## Finding the strain along [001] under uniaxial stress that gives LaIrGe (I4_1md) the wanted uniaxial stress

I looked for the strain along [001] under uniaxial stress that brings the uniaxial stress of LaIrGe (I4_1md) to 1.58 GPa, within 0.20 GPa, using r2SCAN in VASP 6.6.1. Only -1.6, -0.8, +0.8 and +1.6 % are available as settings for the runs, so intermediate values can't be checked directly.

The first run, at +0.8 %, gives 0.90 GPa. The value so far is too low. Since more stretching needs more tensile stress, the next setting to try is +1.6 %, which gave 1.66 GPa. Good enough, as it's inside the tolerance, and the search ends there. For exactly 1.58 GPa, interpolation between runs gives a setting of about +1.516 %.